Goal: find, among 9 barium vacancies, a crystal with a defect formation energy of 6.41 eV, within 0.30 eV. We run MACE-MPA-0 in MACE 0.3.16 on one candidate at a time.

From earlier calculations we already know the outward shift of the neighbours for every candidate. The table lists them.

```
candidate	crystal structure	defect	mean outward shift of neighbours (Å)
Ba2LaCu3O6	P4/mmm	Ba vacancy, cell of 23 atoms	-0.003
Ba2HfTiO6	Amm2	Ba vacancy, cell of 29 atoms	0.070
Ba2NaTa3O9	P-3m1	Ba vacancy, cell of 29 atoms	0.011
Ba2MgReO6	Fm-3m	Ba vacancy, cell of 29 atoms	0.040
Ba2SrTi3O9	P4mm	Ba vacancy (site 2 of 2), cell of 29 atoms	0.020
BaNiRuAs2	I-4m2	Ba vacancy, cell of 24 atoms	-0.001
Ba5Al5Pb	P-6m2	Ba vacancy (14-fold site), cell of 32 atoms	-0.102
Ba4Ta2O9	P6_3/m	Ba vacancy (site 2 of 3), cell of 29 atoms	0.221
Ba3MgTaNbO9	P3m1	Ba vacancy (site 3 of 3), cell of 29 atoms	0.036
```

Here's a helpful pattern: among barium vacancies, the outward shift of the neighbours and the defect formation energy tend to rise together. A larger outward shift of the neighbours mostly means a higher defect formation energy.

The first candidate is the Ba vacancy in Ba2SrTi3O9, which gives 8.10 eV.

Too high. Next is the Ba vacancy in Ba2LaCu3O6, whose outward shift of the neighbours is smaller at −0.003 Å, and it gives 6.29 eV.

So this is the crystal we were looking for.